### Finding the biaxial strain in the (0001) plane that gives Ti2Si3C5 (R3m) a target minimum direct gap

For Ti2Si3C5 (R3m), we seek the biaxial strain in the (0001) plane at which the minimum direct gap equals 0.98 eV within 0.01 eV, using PBEsol calculations in VASP 6.6.1. For reference, the available settings are -2.4, -1.2, 0, +1.2 and +2.4 %, and no others.

At 0 %, the first calculation yields 1.04 eV. This is too high. One run does not show which way to go, so a second run is made at +2.4 %. It gives 1.17 eV. A linear estimate based on the two most recent runs points to about -1.1 %. Running at the nearest setting, -1.2 %, gives 0.98 eV. The value is now close enough to 0.98 eV, and the search ends after three runs.